This search goes through 12 crystals of three elements to find a band gap of 1.20 eV, within 0.10 eV. We calculate the band gap with PBEsol in GPAW for one crystal at a time. We use crystal structures that r2SCAN relaxed beforehand. For every candidate, we already know the mean atomic mass, listed here:

| candidate | mean atomic mass (u) |
|---|---|
| Ti3GeO8 (Pmmm) | 28.69 |
| TiCoSb (half-Heusler) | 76.19 |
| CuAu3Sn4 (P2/m) | 141.16 |
| Sr2Cl2O (Cmmm) | 52.43 |
| MgSiO3 (C2/c) | 20.08 |
| Sn2TeS (P4/mmm) | 99.27 |
| CaGaPt (Pnma) | 101.63 |
| Cu5AgSn2 (Pmm2) | 82.88 |
| Li6VCl8 (Fm-3m) | 25.08 |
| BaZrS3 (Pnma) | 64.95 |
| SrSnP (P4/nmm) | 79.10 |
| AlAgTe2 (I-42d) | 97.51 |

Earlier results for crystals of three elements show that those with a higher mean atomic mass mostly have a smaller band gap, and this guides the choice of the next candidate.

The first candidate, CuAu3Sn4, gives 0.00 eV. The result lies below the target. We therefore turn to CaGaPt, whose mean atomic mass of 101.63 u is lower, and obtain 0.00 eV. Since the value is too low, we choose TiCoSb, with a lower mean atomic mass of 76.19 u. The calculation gives 1.09 eV. Too low, so we pick a crystal with a lower mean atomic mass, namely BaZrS3 at 64.95 u. It yields 0.59 eV. The value for BaZrS3 moves the wrong way. Clearly the mean atomic mass is not all that counts. A lower mean atomic mass should raise the value, so we try Ti3GeO8 (28.69 u) and find 1.25 eV. So the search ends here, with the crystal it looks for.